We want the biaxial strain in the (001) plane at which ZrGeO4 (I4_1/a) has a band gap of 3.856 eV. A deviation of up to 0.020 eV is acceptable. The calculations use LDA in Quantum ESPRESSO 7.5. These calculations use structures that were relaxed with HSE06. Only the settings -1.5, -0.75, 0, +0.75 and +1.5 % are open to us.

First run: at 0 %, the result is 3.936 eV.

The value lies above the target. One point does not fix the direction. So we try -1.5 % next, which gives 4.075 eV.

Draw a straight line through the last two results. It meets the target near +0.86 %. We run the nearest setting, +0.75 %, and get 3.865 eV.

This falls within the tolerance. No further runs are needed.